## Searching crystals of space group Fm-3m for a crystal with the wanted band gap

The task is to find, among 10 crystals of space group Fm-3m, one whose band gap is 5.4 eV, within 0.1 eV. I calculate candidates one by one with DSH in VASP. These values use structures that I first relax with r2SCAN. Here is the known mean atomic mass of every candidate.

```
candidate  mean atomic mass (u)
Ba2TiSnO6                 53.72
Ba2LuSbO6                 66.74
Ba2NbAlO6                 49.05
Sr2NbAlO6                 39.11
Ba2HfTiO6                 59.70
Rb2SnCl6                  55.82
Ba2ZrTiO6                 50.97
Ba2YSbO6                  58.13
Rb2SeCl6                  51.40
Ba2LaSbO6                 63.13
```

Earlier results for crystals of space group Fm-3m show that those with a higher mean atomic mass mostly have a larger band gap, and I use that to guide the choice.

Ba2LuSbO6 goes first, at 6.8 eV. Too high, so I move to a lower mean atomic mass. Rb2SnCl6 has 55.82 u and comes out at 5.8 eV. Going by a straight line through the last two results, the target lies near a mean atomic mass of 51.45 u. The closest remaining candidate is Rb2SeCl6, at 51.40 u, which gives 4.3 eV. A linear estimate places the target at a mean atomic mass near 54.64 u. Among the remaining crystals, Ba2TiSnO6 with 53.72 u is closest. It gives 5.5 eV. That is within the tolerance, so this is the crystal the search was for.